This entry determines the biaxial strain in the (0001) plane at which the band gap of AlGa2InO6 (P-3m1) reaches 3.812 eV, within 0.008 eV, using HSE06 calculations in VASP 6.6.1. All structures were first relaxed with PBEsol. Calculations are available only at the following settings: -1, -0.5, 0, +0.5 and +1 %.

The search begins at 0 %, with a result of 3.886 eV.

Too high, and with only one point the trend is unknown. A run at +1 % gives 3.807 eV. Here the result is close enough to 3.812 eV to fall within the tolerance, which ends the search.